### The transverse speed of sound of crystals of space group P-6m2: finding a suitable crystal

Our task is to find, among 8 crystals of space group P-6m2, a crystal whose transverse speed of sound equals 3.00 km/s within 0.09 km/s. Calculations with MACE-MPA-0 in MACE are carried out for one candidate at a time.

The table below gives the mean atomic mass of every candidate, which is known beforehand.

```
candidate  mean atomic mass (u)
InCuSn2                     104
InAgBi2                     160
Ni6WMo                       79
CoNiRu2                      80
Nb2W3C2N3                    80
Co3Cu                        60
HfTiWC                      106
TiCrAlC                      35
```

Among crystals of space group P-6m2, a higher mean atomic mass has mostly gone together with a lower transverse speed of sound in earlier results. We use this tendency to choose among the candidates. The first calculation, for TiCrAlC, yields a transverse speed of sound of 4.73 km/s. The result exceeds the target. We therefore turn to Nb2W3C2N3, whose mean atomic mass is higher at 80 u, and obtain 2.97 km/s. The result matches the target of 3.00 km/s within the tolerance, so this is the crystal we were looking for.